For InBi (P4/nmm), the share of Bi replaced by Sb giving a lattice parameter a of 4.823 Å, within 0.004 Å, is located through PBEsol calculations in VASP. Only the following settings are available for runs: 0, 25, 50, 75 and 100 %.

A first calculation at 0 % yields 4.885 Å. The first run already used a setting at the end of the range, and its value came out too high. That leaves only the settings on one side of it, so the next run uses 25 %. It gives 4.864 Å. A straight-line estimate gives about 74 %. The nearest setting, 75 %, yields 4.822 Å. With this result inside the tolerance, the search ends. It took three runs.